Among 13 crystals that contain titanium, one with a density of states near the Fermi level of 0.67 states/eV per atom within 0.03 states/eV per atom is sought. Candidates are calculated one after another using WC in FLEUR. The geometries used here come from an earlier relaxation with PBEsol.

For each candidate, the mean atomic mass is available in advance:

```
candidate             mean atomic mass (u)
TiAl3 (P4/mmm)                        32.2
TiAs (rock salt)                      61.4
TiNbSi4 (I4/mmm)                      42.2
TiGaFeCo (F-43m)                      58.1
TiNiSi2 (Pmn2_1)                      40.7
TiCu2W (P4/mmm)                       89.7
Ti2Ta2NbCo5 (P4/mmm)                  84.5
TiTa2 (cubic Laves)                  136.6
TiFe (CsCl type)                      51.9
TiAl2Ag (P4/mmm)                      52.4
Ti2CuAg (P4mm)                        66.8
TiWC (R3m)                            81.2
TiCo2W (P4/mmm)                       87.4
```

For crystals that contain titanium, previous results show a higher density of states near the Fermi level in most cases where the mean atomic mass is higher. This relation directs the search.

The first candidate is TiGaFeCo, with a density of states near the Fermi level of 0.19 states/eV per atom. Since the result is too low, TiCo2W is chosen next for its higher mean atomic mass (87.4 u). Its calculation yields 0.99 states/eV per atom. Joining the two latest results by a straight line gives a mean atomic mass of roughly 75.7 u for the target. Among those left, TiWC (81.2 u) is nearest, and its result is 0.69 states/eV per atom. The result matches the target of 0.67 states/eV per atom within the tolerance, so this is the crystal that was looked for.